**Adjusting the lattice parameter a of BaInP (I4_1md) by pressure**

The question for BaInP (I4_1md) is at which pressure its lattice parameter a reaches 4.7579 Å, within 0.0080 Å. We answer it with PBEsol calculations in VASP. The calculations can only be run at the following settings: 0, 1.5, 3 and 4.5 GPa.

At 0 GPa, the starting point, the result is 4.8196 Å.

As pressure usually shortens the lattice parameters, and the present value is too high, the search moves towards 1.5 GPa. With this setting we obtain 4.7532 Å.

This result is close enough to the target of 4.7579 Å, and the search stops after two runs.

If we interpolate between the runs, the value 4.7579 Å itself is reached at roughly 1.39 GPa.